This search targets an elastic constant C11 of 115.33 GPa, within 9.00 GPa, among 9 crystals of space group P6_3mc. Each candidate is calculated separately with PBEsol in the unnamed plane-wave code. The candidates and their mean nearest-neighbour distance, as obtained in earlier calculations, are:

| candidate | mean nearest-neighbour distance (Å) |
|---|---|
| MoN | 2.13 |
| LaAuSi | 2.74 |
| KGeSb | 2.95 |
| Zn3HgTe4 | 2.65 |
| LiLaGe | 2.80 |
| ZnHgSe2 | 2.50 |
| ZrNiGe | 2.49 |
| HfNiGe | 2.48 |
| ScAuC | 2.33 |

Among crystals of space group P6_3mc, previous calculations indicate that those with a larger mean nearest-neighbour distance tend to have a lower elastic constant C11. The search uses this trend.

For KGeSb, the first candidate, the elastic constant C11 comes out as 55.75 GPa.

This is too low, so a crystal with a smaller mean nearest-neighbour distance follows: LiLaGe, with 2.80 Å. It gives 110.88 GPa.

With the target of 115.33 GPa met, this crystal is the one sought, found after two runs.